The question was which of 10 crystals that contain selenium had a band gap of 1.617 eV, within 0.060 eV. The band gap was calculated for one candidate at a time with HSE06@PBE in GPAW 26.7.0. Structural relaxation had been done beforehand with PBEsol. Each candidate's mean atomic mass had been known before the search and is given here.

| candidate | structure | mean atomic mass (u) |
|---|---|---|
| Cd5HgSe3S3 | Cm | 91.3 |
| La2SeSO2 | Cmc2_1 | 70.1 |
| In2HgSe4 | Aem2 | 106.6 |
| Cd2SeSO6 | Pm | 43.2 |
| KLiSe2 | P6_3/mmc | 51.0 |
| Al4TeSeS2 | Pm | 47.3 |
| GaAgSeS | P-4 | 72.2 |
| Na3PSe4 | P-42_1c | 52.0 |
| Mg4Te3Se | Pmm2 | 69.9 |
| ZnCd4Se5 | Cm | 91.0 |

The search was guided by a trend seen earlier for crystals that contain selenium: where the mean atomic mass was higher, the band gap was mostly smaller.

La2SeSO2 was calculated first. Its band gap was 1.749 eV. Too high. The search moved to a higher mean atomic mass and chose GaAgSeS, at 72.2 u, which gave 1.659 eV. With this result the crystal sought was found, and no further candidates were calculated.